Search among crystals of space group F-43m that contain oxygen for a given minimum direct gap

With G0W0@PBE in VASP, 9 crystals of space group F-43m that contain oxygen are calculated one at a time until a minimum direct gap within 0.100 eV of 4.843 eV is found. Structural relaxation preceded these calculations and was done with PBEsol.

Known mean atomic mass of the candidates:

| candidate | mean atomic mass (u) |
|---|---|
| ZrTiO4 | 34 |
| BaTaSbO6 | 60 |
| ZnSO4 | 27 |
| TiGeO4 | 31 |
| BaSrHfSnO6 | 62 |
| ZrSiO4 | 31 |
| SrTaSbO6 | 54 |
| CsCaHfNbO6 | 54 |
| BeWO4 | 43 |

Among crystals of space group F-43m that contain oxygen, earlier calculations indicate that a higher mean atomic mass usually goes with a smaller minimum direct gap, and the search is guided accordingly. Candidate 1: BeWO4. Result: 7.156 eV. Too high. Moving to a higher mean atomic mass, the search takes BaTaSbO6, whose mean atomic mass is 60 u, and obtains 4.433 eV. Below target. Next: SrTaSbO6, lower mean atomic mass (54 u). Result: 4.895 eV. This crystal meets the target of 4.843 eV, which concludes the search after three runs.